### Which of the crystals of two elements has the wanted minimum direct gap?

Consider 12 crystals of two elements. Using HISS in the unnamed plane-wave code, we calculate the minimum direct gap candidate by candidate until one reaches 8.52 eV within 0.20 eV. Before these calculations, the structures were relaxed with r2SCAN, a different method. Before any calculation, the mean atomic mass of all candidates is known. It is listed below.

```
candidate            mean atomic mass (u)
SiO2 (P4_12_12)                        20
RhP2 (P2_1/c)                          55
GaSb (R-3m)                            96
MgS (P4_2/mnm)                         28
Mg2C (antifluorite)                    20
La2O3 (R-3c)                           65
Ga3Fe (P4_2/mnm)                       66
AuO (P2_1/c)                          106
ZnS (P3m1)                             49
Si7Ge5 (P3m1)                          47
La2O3 (R-3)                            65
Ga3Ru (P4_2/mnm)                       78
```

Earlier results for crystals of two elements show that mean atomic mass and minimum direct gap mostly move in opposite directions, so that a higher mean atomic mass tends to go with a smaller value of minimum direct gap. We use this to guide the choice among the candidates.

The first candidate is GaSb, and its minimum direct gap comes out as 1.01 eV.

This is too low, so we turn to a crystal with a lower mean atomic mass: SiO2, whose mean atomic mass is 20 u. It gives 8.56 eV.

With this result the search ends, since the crystal matches the target of 8.52 eV.